The search covers 10 crystals that contain yttrium, with the goal of a transverse speed of sound of 4.0 km/s to within 0.1 km/s. Candidates are calculated one by one with HSE06 as implemented in the unnamed plane-wave code.

The table below lists the mean nearest-neighbour distance of each candidate, taken from earlier calculations.

```
candidate         mean nearest-neighbour distance (Å)
Y3Mg2Sn (P-3m1)                                 3.175
YInCO (P6_3mc)                                  2.217
YGaCO (P6_3mc)                                  2.055
YTaO4 (Cmc2_1)                                  1.993
YScCO (P6_3mc)                                  2.160
Y3GaO (Pm-3m)                                   2.536
YAlCO (P6_3mc)                                  1.996
Y2S3 (P-3m1)                                    2.721
Y2O3 (P-3m1)                                    2.264
Y3Zn2Cu (P4/mmm)                                3.063
```

The choice is guided by earlier results for crystals that contain yttrium, in which a larger mean nearest-neighbour distance was mostly accompanied by a lower transverse speed of sound.

For the first candidate, YAlCO, the calculated transverse speed of sound is 4.9 km/s. Since the result is above the target, a crystal with a larger mean nearest-neighbour distance is chosen next. This is Y3GaO, whose mean nearest-neighbour distance is 2.536 Å, and its result is 3.0 km/s. A linear estimate from the last two results suggests a mean nearest-neighbour distance of roughly 2.252 Å. The closest remaining candidate is Y2O3 (2.264 Å), which yields 3.0 km/s. This is too low, so the next candidate should have a smaller mean nearest-neighbour distance: YGaCO, with 2.055 Å. It gives 4.2 km/s. From the last two results, a linear estimate puts the target at a mean nearest-neighbour distance of about 2.090 Å. The best match among the remaining candidates is YScCO, with 2.160 Å. It gives 4.0 km/s. This is close enough to the target of 4.0 km/s, and the search among the crystals ends here.